# Selecting from crystals that contain magnesium by band gap

Which of 10 crystals that contain magnesium has a band gap of 4.24 eV, within 0.30 eV? We calculate the band gap for one candidate at a time, with G0W0@LDA in ABINIT 10.8.3. The crystal structures come from an earlier relaxation with PBEsol.

The mean atomic mass of every candidate is already known. The table lists it.

```
candidate                 mean atomic mass (u)
MgAl2C2 (P-3m1)                          20.46
MgS (rock salt)                          28.18
CaMg2As2 (P-3m1)                         47.71
CaMg2Bi2 (P-3m1)                        101.33
CaMg2BiP (P3m1)                          65.73
MgO (rock salt)                          20.15
MgHgSe2 (P3m1)                           95.71
MgTe (zinc blende)                       75.95
CaMg2Sb2 (P-3m1)                         66.44
KMgF3 (cubic perovskite)                 24.08
```

The choice follows a trend from earlier results for crystals that contain magnesium: a higher mean atomic mass mostly comes with a smaller band gap.

Candidate one is MgO. The calculation gives 7.50 eV.

We need a lower value, so we move to a higher mean atomic mass. CaMg2As2 has 47.71 u and gives 1.92 eV.

Fit a straight line to the last two results. The target sits at a mean atomic mass of about 36.25 u. MgS, with 28.18 u, is the best match left and yields 4.32 eV.

That matches the target of 4.24 eV, and we stop here after three runs.